Setting the mean nearest-neighbour distance of BaTiO3 (P4mm) through adjustment of the biaxial strain in the (001) plane

For BaTiO3 (P4mm), the biaxial strain in the (001) plane is sought at which the mean nearest-neighbour distance equals 2.1064 Å within 0.0020 Å. The search uses PBE as implemented in SIESTA. Runs may be carried out at -1, 0, +1 and +2 %, and at no other settings.

Starting at 0 % yields 2.0950 Å. It is known that stretching a crystal usually moves its atoms apart. With the present value too low, the search therefore moves to +2 %, which returns 2.1172 Å. A straight line through the last two runs reaches the target at about +1.0 %. The nearest available setting is +1 %, which gives 2.1060 Å. This is within tolerance of the target, so the search ends here.